Among 9 crystals of space group P1 that contain sulfur, we look for one with a volume per atom of 26.19 Å³, to within 0.80 Å³. Candidates are calculated one after another with PBEsol in Quantum ESPRESSO. Known in advance for every candidate: the mean atomic mass.

| candidate | mean atomic mass (u) |
|---|---|
| BPSO3 | 20 |
| SiGeS3O | 35 |
| Li3AlGa2SO5 | 25 |
| Li4H4SeSO10 | 15 |
| SiGeSO3 | 30 |
| Li3AlGa2S3O3 | 28 |
| BPS3O | 26 |
| Hg4Te2SeS | 146 |
| Cd10Hg2Te10SeS | 121 |

For crystals of space group P1 that contain sulfur, earlier results indicate that the volume per atom is mostly larger where the mean atomic mass is higher. The choice of candidates follows this trend.

First candidate: Li4H4SeSO10, with 10.76 Å³. The value is below the target. The next candidate, Cd10Hg2Te10SeS, has a higher mean atomic mass of 121 u and yields 33.03 Å³. Too high, so a lower mean atomic mass is chosen: SiGeS3O, at 35 u. Result: 20.98 Å³. The search ends without a match. From the results so far and the rule that guided the search, the wanted crystal should have a mean atomic mass between 35 u and 121 u, but none of the untried candidates falls in that interval. The closest result was that of SiGeS3O, at 20.98 Å³.